This entry seeks the biaxial strain in the (100) plane at which BeO (P4_2/mnm) has a minimum direct gap of 8.894 eV. A deviation of 0.020 eV is accepted. The runs use HSE06 in VASP. Runs are available only at the following settings: 0, +1, +2 and +3 %.

The search starts at 0 %. The value there is 9.222 eV. The first setting tried was the outermost one available. The value it produced was too high. Only one direction is left open. The next run uses +1 % and returns 9.073 eV. A linear estimate from the last two runs puts the target near +2.2 %. The run is made at +2 %, the closest setting. The result is 8.897 eV. The result matches the target of 8.894 eV within the tolerance. The search stops after three runs.